Using GPAW with HSE06@PBE, candidates among 14 crystals that contain bismuth are calculated one by one until one has a band gap of 0.7 eV, within 0.1 eV. Structures used here were first relaxed at the PBE+D3(BJ) level.

Already available for all candidates is the mean atomic mass:

```
candidate,structure,mean atomic mass (u)
AlBiO3,R-3,57
Bi2Sb2Te3S3,C2/m,114
Bi4Se3SCl4,Pm,104
BiSbTeSeS,R3m,114
InBi2SbS6,Cm,85
BiSbI6,R3,137
Bi4Sb2Te9,C2/m,149
KYTaBiO6,P4mm,61
Nb2BiSbCl16,C2,54
Bi2Se2O,P4/nmm,118
Bi2Sb2Se3S3,R3m,99
Bi2Te3,Pnma,160
AuBiF4,Cmmm,80
BiPN2Cl4,Cm,51
```

For crystals that contain bismuth, earlier results link a higher mean atomic mass with a smaller band gap in most cases. Candidates are picked with this in mind.

For BiSbI6, taken first, the band gap is 2.7 eV. Since the value is too high, a crystal with a higher mean atomic mass is chosen next. This is Bi2Te3, with 160 u, and it gives 0.7 eV. That matches. Search done after two runs.